At which pressure does the maximum atomic spin moment of CaFeSO (Cmc2_1) reach 3.396 μB, within 0.004 μB? Calculations with PBE0 in VASP are used to find out. The crystal structures were relaxed beforehand with PBE. Calculations are available only at 0, 2, 4 and 8 GPa.

At 0 GPa, the starting point, the result is 3.443 μB. A value too high at the extreme setting leaves settings on one side only. Of these, 2 GPa comes next. Its result is 3.420 μB. A linear estimate from the last two results puts the target near 4.1 GPa. The closest setting available, 4 GPa, gives 3.397 μB. The result of 3.397 μB at 4 GPa lies within the tolerance. The search ends after three runs.

Below, the same runs appear in tabular form, earliest first.

```
pressure (GPa)  max. spin moment of an atom (μB)
0                                          3.443
2                                          3.420
4                                          3.397
```